Using UPET with PET-OMat-S, we determine the share of Nb replaced by V at which the shear modulus of TaNbN2 (P-6) comes to 153.7 GPa, allowing a tolerance of 0.4 GPa. Runs are limited to 0, 33.3, 66.7 and 100 %, and no intermediate settings are available.

We begin at 0 %, which gives 168.9 GPa. A value that is too high at the outermost setting leaves only one direction for the search. The next run therefore used 66.7 %, and the value obtained was 152.7 GPa. The target lies between the results at 0 % and 66.7 %, so the next run is at 33.3 %, between them. It gives 153.8 GPa. The target value is thus reached within the tolerance, and the search ends at this point.